We have 9 films that contain magnesium and want one with a minimum direct gap of 3.71 eV, allowing 0.05 eV. Calculations with LDA in GPAW 26.7.0 are made for one candidate at a time.

Earlier calculations have already provided the mean nearest-neighbour distance for all candidates. They are collected in the following table.

```
candidate       crystal structure                    film  mean nearest-neighbour distance (Å)
MgSnSeS(11-20)                R3m                   7.8 Å                                2.510
MgZnO2(001)                     –  8 Å, Zn at the surface                                2.081
MgGeO3(11-20)                 R-3                   7.4 Å                                1.869
MgO(001)                        –  8 Å, Mg at the surface                                2.074
MgSiO3(001)                  Pnma                   7.1 Å                                1.800
MgS(10-10)               wurtzite                   3.5 Å                                2.336
MgZn2S3(010)                   Cm                  11.5 Å                                2.282
MgZnF4(100)                  Cmmm                   6.5 Å                                1.922
MgZnSe2(11-20)                R3m                   4.0 Å                                2.369
```

We let earlier results for films that contain magnesium guide the choice. In those, a larger mean nearest-neighbour distance mostly came with a smaller minimum direct gap.

We begin with MgZn2S3(010), for which the calculation gives 2.55 eV. Since we are below the target, we choose a crystal with a smaller mean nearest-neighbour distance. MgO(001), at 2.074 Å, gives 3.74 eV. The search is finished, since this crystal comes close enough to 3.71 eV. It took two runs.